### Gallium-doped crystals with a given maximum gap near the Fermi level

The search seeks, among 12 gallium-doped crystals, one with a maximum gap near the Fermi level of 1.242 eV to within 0.100 eV, calculating each candidate in turn with PBEsol in VASP. Earlier calculations provide the distance to the site's neighbours for every candidate, as shown below.

```
candidate,crystal structure,defect,mean distance to neighbours (Å)
Cd4Se3S,R3m,"Ga-doped, cell of 32 atoms",2.438
ZnCdSiGeO6,R3,"Ga-doped, cell of 40 atoms",2.226
Sc2GeTe4,–,"Ga-doped, sheet, cell of 28 atoms",2.950
SiGe5N8,F-43m,"Ga-doped, cell of 28 atoms",1.921
RbCdF3,cubic perovskite,"Ga-doped, cell of 35 atoms",1.937
BeCdGe2P4,I-4,"Ga-doped, cell of 40 atoms",2.368
PbTiO3,P4mm,"Ga-doped, cell of 30 atoms",2.551
Si3Ge3N8,Cc,"Ga-doped, cell of 28 atoms",1.891
Si2PbC3,P3m1,"Ga-doped, cell of 36 atoms",2.068
Si7Sn,I-42m,"Ga-doped, cell of 32 atoms",2.407
MgSnO3,R-3,"Ga-doped, cell of 40 atoms",2.058
SiGeO4,I-4,"Ga-doped, cell of 30 atoms",1.820
```

For gallium-doped crystals, earlier results indicate that the maximum gap near the Fermi level mostly falls as the distance to the site's neighbours rises: a larger distance to the site's neighbours usually means a smaller maximum gap near the Fermi level. This informs the selection. Starting with Ga-doped Cd4Se3S, the result is 0.244 eV. Too low, so the search turns to a smaller distance to the site's neighbours, choosing Ga-doped ZnCdSiGeO6 (2.226 Å), which gives 2.186 eV. The last two results, joined by a straight line, point to a distance to the site's neighbours near 2.329 Å. Among those left, Ga-doped BeCdGe2P4 at 2.368 Å is closest, and it gives 0.948 eV. The results so far and the search rule place the sought crystal at a distance to the site's neighbours between 2.226 Å and 2.368 Å, but none of the remaining candidates falls in this range. The closest result, 0.948 eV, was obtained for Ga-doped BeCdGe2P4.